### ZnS (zinc blende): solving for the share of Zn replaced by Cd at a wanted mean nearest-neighbour distance

The aim is the share of Zn replaced by Cd at which ZnS (zinc blende) has a mean nearest-neighbour distance of 2.386 Å (tolerance 0.010 Å). Runs were done with r2SCAN+D4 in the unnamed plane-wave code. The setting can only take the values 0, 25, 50, 75 and 100 %.

First run, at 100 %: 2.536 Å. Result of the first run is too high, and it was taken at the outermost setting. The search therefore continues on the only side left, with 50 %, giving 2.389 Å. This meets the target within the tolerance. Total: two runs.